**Screening cadmium-doped crystals for a target substitution energy**

Which of 12 cadmium-doped crystals has a substitution energy of 1.425 eV, within 0.200 eV? Calculations in VASP with PBE answer this, one candidate after another.

We already have the change in volume per atom of each candidate from earlier calculations. The values are as follows.

| candidate | crystal structure | defect | change in volume (%) |
|---|---|---|---|
| Al3NiCu | P3m1 | Cd-doped, cell of 30 atoms | 1.4 |
| Al2GaN3 | P3m1 | Cd-doped, cell of 48 atoms | 1.5 |
| Sc2GaN3 | P-3m1 | Cd-doped, cell of 24 atoms | 3.1 |
| LuInAu2 | Heusler | Cd-doped, cell of 32 atoms | -0.1 |
| Mg2Pt | antifluorite | Cd-doped, cell of 24 atoms | 0.6 |
| Ga2CuAgSe4 | I-4 | Cd-doped, cell of 32 atoms | 1.8 |
| Hf4AlInC2 | P-6m2 | Cd-doped, cell of 32 atoms | 0.1 |
| AlIn5Sb6 | Cm | Cd-doped, cell of 24 atoms | -0.6 |
| Ga2InBP4 | P3m1 | Cd-doped, cell of 32 atoms | -0.9 |
| BaLaGaO4 | P2_12_12_1 | Cd-doped, cell of 28 atoms | 1.6 |
| Al5Ga2InN8 | P-42m | Cd-doped, cell of 32 atoms | 2.9 |
| Ga2InN3 | R3 | Cd-doped, cell of 24 atoms | 0.3 |

Earlier results for cadmium-doped crystals help here. In them, change in volume per atom and substitution energy mostly increase together. The choice of candidate follows from this.

The first crystal tried is Cd-doped BaLaGaO4. The result is 4.044 eV. This result is too high. A crystal with a smaller change in volume per atom is tried next. That is Cd-doped LuInAu2, with a change in volume per atom of -0.1 %. It gives 0.046 eV. A straight line through the last two results puts the target at a change in volume per atom of about 0.5 %. Among the remaining candidates, Cd-doped Mg2Pt comes nearest, at 0.6 %. It gives 0.531 eV. This result is too low. A crystal with a larger change in volume per atom is tried next. That is Cd-doped Al3NiCu, with a change in volume per atom of 1.4 %. It gives 0.901 eV. The value lies below the target. So the next candidate should have a larger change in volume per atom. We take Cd-doped Al2GaN3, whose change in volume per atom is 1.5 %. The result is 3.993 eV. The guiding rule and the results so far point to a change in volume per atom between 1.4 % and 1.5 %. Among the untried candidates, none falls in this interval. The search therefore ends here. Of all the results, Cd-doped Al3NiCu's value of 0.901 eV came closest.